To find the thickness of a film with (010) faces that gives Na3ScCl6 (P2_1/c) a mean nearest-neighbour distance of 2.5152 Å (within 0.0030 Å), we ran a series of PBE calculations in the unnamed plane-wave code. For this question, the choice is limited to 3.6, 7.2, 10.8 and 14.4 Å, since those are the only settings at which runs are possible.

We start at 14.4 Å. This gives 2.5578 Å. Starting from an extreme setting, the first result was too high. Settings on that side are exhausted by definition, so we move inward to 10.8 Å. The result there is 2.5490 Å.

The direction was right, but the step was too short. The next run, further on at 7.2 Å, gives 2.5164 Å. This falls inside the tolerance, so no further runs are needed. In total the search took three runs.